A search among crystals of four elements for a given transverse speed of sound

Among 13 crystals of four elements, one with a transverse speed of sound of 1.55 km/s (tolerance 0.04 km/s) is sought. Candidates are calculated one after the other with Stillinger-Weber in LAMMPS. The following table lists the candidates together with their known mean atomic mass.

```
candidate    structure  mean atomic mass (u)
ZnCd9Hg2S12         Cm                 77.62
Zn2Cd3HgTe6         P1                119.51
Zn2Cd2SeS3          Cm                 66.34
ZnHgTeS          P-4m2                106.41
Cd4TeSeS2         P3m1                 90.04
Zn6TeSe4S         P3m1                 72.32
Zn5HgSe3S3        P3m1                 71.72
Zn2Hg2Te3S          Pm                118.35
ZnHgSeS           Pmm2                 94.25
Zn2CdHg3Te6       P3m1                134.21
CdHgTeSe           R3m                129.89
ZnCd2HgSe4          Pm                100.83
Zn3Cd2Se4S         R3m                 76.89
```

Since earlier results for crystals of four elements show that a higher mean atomic mass mostly goes with a lower transverse speed of sound, the mean atomic mass serves as a guide in this search. A first calculation, for Zn3Cd2Se4S, yields 2.48 km/s. That is above the target, so we choose CdHgTeSe, whose mean atomic mass of 129.89 u is higher. It gives 1.67 km/s. The result lies above the target. We therefore move to a higher mean atomic mass and calculate Zn2CdHg3Te6 (134.21 u), which yields 1.56 km/s. This is the crystal that was looked for, so the search ends here.